Using VASP 6.6.1 with TPSS, the ionisation energy is calculated for candidates from 11 films with (100) faces, one at a time, until one reaches 6.35 eV within 0.20 eV. Prior to these calculations, all structures had been relaxed using r2SCAN. The band gap of each candidate is known from earlier calculations and is listed below.

| candidate | crystal structure | film | band gap (eV) |
|---|---|---|---|
| CuBiSeO(100) | P4/nmm | 3.9 Å | 0.470 |
| SrCaTi2O6(100) | I-42m | 10.8 Å | 2.664 |
| ThSO(100) | P4/nmm | 3.9 Å | 3.466 |
| Pb2SeS(100) | P4/nmm | 8.6 Å | 1.243 |
| CsRbO2(100) | Imm2 | 10.5 Å | 1.039 |
| Mg2SeS(100) | Pmmn | 5.6 Å | 0.714 |
| Cd2TeSe(100) | Pmn2_1 | 8.9 Å | 1.569 |
| RbO(100) | Immm | 8.3 Å | 1.042 |
| Sn3TeSe2(100) | Immm | 8.7 Å | 0.506 |
| CsCSN(100) | Pnma | 8.2 Å | 4.381 |
| Sc5InN6(100) | C2/m | 14.3 Å | 0.277 |

Previous results show a tendency, within films with (100) faces, for a larger band gap to go with a higher ionisation energy. This informs the order in which candidates are examined. Starting with Cd2TeSe(100) gives an ionisation energy of 5.53 eV. With the value below the target, a candidate with a larger band gap is needed, and SrCaTi2O6(100) (2.664 eV) gives 6.23 eV. This is the crystal that was sought, and the search ends here.